Which of 12 crystals that contain beryllium has a volume per atom of 13.4 Å³, within 0.2 Å³? Candidates are calculated one at a time with PBE+U in VASP 6.6.1.

Known mean atomic mass for all candidates:

| candidate | structure | mean atomic mass (u) |
|---|---|---|
| V2MnBe2O6 | Pnnm | 25 |
| CsBe3CoF9 | P-6c2 | 28 |
| KBe3NiF9 | P-6c2 | 21 |
| Li2CrBeO4 | C222_1 | 17 |
| EuBe2Si2O7 | Pmn2_1 | 28 |
| BaBe2FeO4 | P-62c | 34 |
| RbBe3FeF9 | P1 | 24 |
| NaVBe4O7 | P6_3mc | 17 |
| GdZn12Be | Fm-3c | 68 |
| V2Be2GeO7 | P-42_1m | 25 |
| EuBe7Au3 | R-3c | 73 |
| CsBeNiF6 | Imma | 35 |

Among crystals that contain beryllium, a higher mean atomic mass has mostly gone with a larger volume per atom in earlier results, so the choice is made with that in mind.

Starting with EuBe2Si2O7, the result is 11.1 Å³. Since this falls short, a candidate with a higher mean atomic mass is chosen: CsBeNiF6 (35 u), which returns 13.3 Å³. That matches the target within tolerance, and the search ends with this crystal.